## Matching a wanted work function within films that contain silicon

One candidate at a time, r2SCAN calculations in GPAW give the work function of 9 films that contain silicon, until one reaches 4.51 eV within 0.03 eV. Previous calculations supply the following values of mean nearest-neighbour distance:

```
candidate,crystal structure,film,mean nearest-neighbour distance (Å)
NaAlSi(100),P4/nmm,6.2 Å,2.71
VWSi2Ge2(110),P4/mmm,6.8 Å,2.53
HfSiSe(100),P4/nmm,5.4 Å,2.65
Si2GeC(110),I-42d,5.3 Å,1.98
Pt2SiGe(100),Pmn2_1,7.3 Å,2.40
WMoSi3Ge(010),Amm2,6.8 Å,2.54
W2Si3Ge(010),Amm2,6.9 Å,2.52
YRh2Si2(100),I4/mmm,6.0 Å,2.49
FeSi(110),CsCl type,9.7 Å,2.34
```

For films that contain silicon, previous calculations show a trend: as the mean nearest-neighbour distance rises, the work function mostly falls. A larger mean nearest-neighbour distance therefore suggests a smaller work function.

The first candidate is Pt2SiGe(100), with a work function of 4.85 eV. To lower the result, we choose HfSiSe(100), whose mean nearest-neighbour distance of 2.65 Å is larger. The calculation gives 4.51 eV. The search stops here, since this crystal meets the requirement. It took two runs.